A target maximum zone-centre phonon frequency without LO shift among crystals of four elements

Using SevenNet 0.13.0 and SevenNet-0, the maximum zone-centre phonon frequency without LO shift of 9 crystals of four elements is calculated one candidate at a time until a value of 325.47 cm⁻¹ within 20.00 cm⁻¹ is found.

The table below lists the mean nearest-neighbour distance of each candidate, taken from earlier calculations.

```
candidate,mean nearest-neighbour distance (Å)
ZrHfCo4Si4 (C2/m),2.3658
ZrTi2SnO8 (Imm2),1.9863
Y3Sc2InN6 (Cm),2.3306
RuSnPb2O6 (I4/m),2.1479
ZnHgTeS (R3m),2.5710
ZrHf2CN2 (Imm2),2.2784
NaLaCd4P4 (P2/m),2.6996
Hf3Co4Ni2Si6 (F222),2.3682
NiPdSiGe (P2_1/m),2.3924
```

For crystals of four elements, earlier results indicate that the maximum zone-centre phonon frequency without LO shift is mostly lower where the mean nearest-neighbour distance is larger. Candidates are chosen accordingly.

A value of 485.27 cm⁻¹ is calculated for the first candidate, Hf3Co4Ni2Si6. A larger mean nearest-neighbour distance is sought because the last value is too high. The candidate ZnHgTeS (2.5710 Å) is taken and gives 251.74 cm⁻¹. A smaller mean nearest-neighbour distance is sought because the last value is too low. The candidate NiPdSiGe (2.3924 Å) is taken and gives 321.46 cm⁻¹. This crystal is therefore the one sought, and the search ends after three runs.